**Finding a crystal with a given maximum zone-centre phonon frequency without LO shift among crystals that contain gallium**

The search runs over 11 crystals that contain gallium. The target maximum zone-centre phonon frequency without LO shift is 189 cm⁻¹, within 10 cm⁻¹. One candidate at a time gets an LDA calculation in CP2K. Here is the mean nearest-neighbour distance of each candidate. We know these from earlier calculations.

| candidate | structure | mean nearest-neighbour distance (Å) |
|---|---|---|
| AlGaB2As4 | P-42m | 2.19 |
| GaCuO2 | P4mm | 1.96 |
| GaAlSb2 | R3m | 2.63 |
| Ga3InS4 | P3m1 | 2.36 |
| Al2GaSb2As | Imm2 | 2.51 |
| AlGaIn2As4 | P-4m2 | 2.49 |
| Al2Ga2SbAs3 | Pm | 2.46 |
| Al2GaNi2 | P3m1 | 2.38 |
| Ga2Ge2Te5 | P-3m1 | 2.79 |
| Ga2TeSe2 | R3m | 2.60 |
| Ga3InAsN3 | Cm | 2.04 |

We can lean on earlier results for crystals that contain gallium. In those, the maximum zone-centre phonon frequency without LO shift is mostly lower where the mean nearest-neighbour distance is larger. So we pick candidates with that in mind. First up is Ga3InS4, which gives 356 cm⁻¹. The value is above the target. Next comes a crystal with a larger mean nearest-neighbour distance: GaAlSb2, at 2.63 Å. Its result is 325 cm⁻¹. Above target. We go to Ga2Ge2Te5, with its larger mean nearest-neighbour distance of 2.79 Å, and get 185 cm⁻¹. This is close enough to 189 cm⁻¹. So this crystal is the one we wanted.